To find which of 11 crystals of space group Pmm2 that contain sulfur reaches a volume per atom of 27.480 Å³ (within 0.500 Å³), candidates were run one by one with PET-OMAD-S in UPET 0.3.1.

Listed below is the mean atomic mass of each candidate, known in advance.

| candidate | mean atomic mass (u) |
|---|---|
| HgSnTeS | 120 |
| Mg2ScCuS4 | 36 |
| ScAuTeS | 100 |
| KInTeS | 78 |
| Ta2Nb2TeC2S | 91 |
| HgPbTeS | 142 |
| ScAgTeS | 78 |
| Pb4Se3S | 137 |
| Be3HgSe2S2 | 56 |
| ScCuTeS | 67 |
| MgCdSeS | 62 |

As earlier results for crystals of space group Pmm2 that contain sulfur show, a higher mean atomic mass usually means a larger volume per atom. Candidates are chosen with this in mind. A first calculation for HgPbTeS returns 29.401 Å³. That is too high, so a crystal with a lower mean atomic mass is next: HgSnTeS, with a mean atomic mass of 120 u. It gives 27.050 Å³. Target of 27.480 Å³ met. This crystal is the one the search was after.